Tuning the volume per atom of HfAu2 (I4/mmm) through the pressure

At which pressure does the volume per atom of HfAu2 (I4/mmm) reach 18.14 Å³, within 0.05 Å³? We answer this with a series of SevenNet-l3i5 calculations in SevenNet. Because the runs could be performed only at 0, 3, 6 and 9 GPa, the search for the wanted value is restricted to these settings.

The search opens with a run at 0 GPa, which gives 18.82 Å³. The value so far was too high. Because pressure lowers the volume per atom, the next run used 3 GPa, which gave 18.45 Å³. A straight line through the last two runs reaches the target at about 5.5 GPa. The nearest available setting is 6 GPa, which gives 18.12 Å³. This lies within the tolerance, so the search ends here.